I search for the biaxial strain in the (0001) plane that gives AlGa2N3 (P3m1) a lattice thermal conductivity at 300 K of 129 W/(m K), within 2 W/(m K). The runs use PBEsol in VASP. I can run the calculations at -1, 0, +1 and +2 % and at no other settings.

The first run, at -1 %, gives 139 W/(m K). The first run was made at an extreme of the available settings, and the value obtained was too high. Only the settings on one side therefore remain, and +1 % is taken next. It gives 115 W/(m K). A straight line through the last two runs reaches the target at about -0.2 %. The nearest setting available is 0 %, and it gives 128 W/(m K). That is within the tolerance, and the search stops here.

I put all the runs described so far into the following table, in the order I made them.

```
strain (%)  lattice thermal conductivity at 300 K (W/(m K))
-1                                                      139
1                                                       115
0                                                       128
```